Our goal here is a lattice parameter a of 9.6409 Å for TaAsTe4 (Cmmm), within 0.0040 Å. We vary the pressure and calculate each setting with PBE in GPAW. The runs are limited to 0, 0.5, 1 and 2 GPa, and nothing in between.

The first run, at 2 GPa, gives 9.5625 Å. Right now we are too low. Here the physics helps: pressure usually shortens the lattice parameters. That points us to 1 GPa, which gives 9.6001 Å. If we draw a straight line through the last two points, it reaches the target near -0.09 GPa. We run the closest available setting, 0 GPa, and get 9.6409 Å. Close enough: the result sits within the tolerance, so the search ends here.